### Density of WMoTe2S2 (P-6m2) as a function of pressure

This search varies the pressure for WMoTe2S2 (P-6m2). The target is a density of 8.3 g/cm³, give or take 0.1 g/cm³. The calculations use MACE-MPA-0+D3(BJ) in MACE 0.3.16. We can run at 0, 2, 4 and 6 GPa. No other settings are possible.

The search begins with a run at 0 GPa, which gives 8.0 g/cm³. So far the result is too low. Since pressure raises the density, the next run uses 2 GPa. The result is 8.3 g/cm³. That is within the tolerance. The search ends at 2 GPa, with 8.3 g/cm³, after two runs.